**Which of the crystals of space group P-31c has the mean nearest-neighbour distance we need**

Among 8 crystals of space group P-31c, the aim was to find one whose mean nearest-neighbour distance is 2.397 Å, give or take 0.020 Å. Each candidate was calculated in turn with PET-MAD-S 1.6, using UPET 0.3.1.

The mean atomic mass of each candidate, which was already available, is shown in the table that follows.

```json
[
  {"candidate": "CaLiAlF6", "mean atomic mass (u)": 21},
  {"candidate": "CaLiGaF6", "mean atomic mass (u)": 26},
  {"candidate": "BaLiGaF6", "mean atomic mass (u)": 36},
  {"candidate": "Cd2BiAsS6", "mean atomic mass (u)": 70},
  {"candidate": "LiGaPdCl6", "mean atomic mass (u)": 44},
  {"candidate": "CaLiInF6", "mean atomic mass (u)": 31},
  {"candidate": "LiGaPdH6", "mean atomic mass (u)": 21},
  {"candidate": "LiGaPdF6", "mean atomic mass (u)": 33}
]
```

Within crystals of space group P-31c, earlier results point to a larger mean nearest-neighbour distance for those with a higher mean atomic mass in most cases, so I used that as a guide.

For BaLiGaF6, the first candidate, the mean nearest-neighbour distance came out as 1.991 Å.

Being below the target, this pointed towards a higher mean atomic mass, so I took Cd2BiAsS6 next, with a mean atomic mass of 70 u, and got 2.508 Å.

Too high, so I moved to a crystal with a lower mean atomic mass, namely LiGaPdCl6 (44 u), which gave 2.411 Å.

So this is the crystal in question, and the search ended after three runs.